I searched 12 crystals with the fcc structure for one with an elastic constant C44 of 81.9 GPa, allowing 4.0 GPa either way. The elastic constant C44 of each candidate came from a separate SevenNet-0 calculation in SevenNet. Previous calculations provide the mean nearest-neighbour distance of all candidates, as follows:

| candidate | mean nearest-neighbour distance (Å) |
|---|---|
| Rh | 2.7217 |
| Zr | 3.2140 |
| Sb | 3.3903 |
| Ni | 2.4781 |
| Pt | 2.8136 |
| Mn | 2.4808 |
| Fe | 2.4708 |
| Au | 2.9495 |
| Cu | 2.5545 |
| Pd | 2.7968 |
| Ag | 2.9468 |
| Ru | 2.7017 |

Among crystals with the fcc structure, a larger mean nearest-neighbour distance has mostly gone with a lower elastic constant C44 in earlier results. I used that to guide the choice.

Starting with Ni, the calculated elastic constant C44 is 116.9 GPa. The result is above the target. I therefore moved to a crystal with a larger mean nearest-neighbour distance, namely Ru (2.7017 Å), which gives 11.5 GPa. The last two results, joined by a straight line, reach the target at a mean nearest-neighbour distance near 2.5524 Å. Cu is the nearest remaining candidate, at 2.5545 Å, and comes out at 50.5 GPa. This is less than the target, which points toward a smaller mean nearest-neighbour distance. Mn, with 2.4808 Å, gives 80.9 GPa. This crystal is the answer, since its result is within the tolerance of the target.